Candidates from a set of 13 films that contain strontium are calculated one at a time with HSE06 in the unnamed plane-wave code, until one shows a band gap of 1.9 eV within 0.1 eV. For each candidate, the mean nearest-neighbour distance is known from earlier calculations and appears in the table below.

| candidate | crystal structure | film | mean nearest-neighbour distance (Å) |
|---|---|---|---|
| Sr2ZnCu2S2O2(100) | I4/mmm | 7.9 Å | 2.24 |
| Sr2ZnAsP(110) | Cmc2_1 | 8.2 Å | 2.59 |
| SrW2O6(010) | C2/m | 17.6 Å | 1.93 |
| Sr2TiO4(100) | I4/mmm | 9.7 Å | 2.08 |
| SrMg2As2(11-20) | P-3m1 | 8.8 Å | 2.72 |
| Sr2MgSb2(100) | Cmc2_1 | 4.7 Å | 2.95 |
| SrS3(010) | Aea2 | 16.1 Å | 2.30 |
| SrTa2O6(10-11) | P-31m | 10.4 Å | 1.97 |
| Sr2SnO4(110) | Cmce | 10.4 Å | 2.13 |
| SrCoGe2O6(001) | C2/c | 7.9 Å | 1.83 |
| SrN6(010) | Fddd | 14.4 Å | 1.38 |
| SrCa4O5(010) | C2/m | 6.8 Å | 2.24 |
| SrAlGaS4(101) | P4/nbm | 9.2 Å | 2.31 |

Earlier results for films that contain strontium show that those with a larger mean nearest-neighbour distance mostly have a smaller band gap, and this trend guides the choice among the candidates.

The first candidate, Sr2TiO4(100), gives 3.3 eV.

To bring the value down, we select SrAlGaS4(101), whose mean nearest-neighbour distance of 2.31 Å is larger, and obtain 3.6 eV.

Contrary to the rule of thumb, SrAlGaS4(101) lands further from the target, which shows that mean nearest-neighbour distance is not all that counts. The search goes on. To bring the value down, we select SrMg2As2(11-20), whose mean nearest-neighbour distance of 2.72 Å is larger, and obtain 1.9 eV.

With this result, the search finds the crystal that matches the target of 1.9 eV.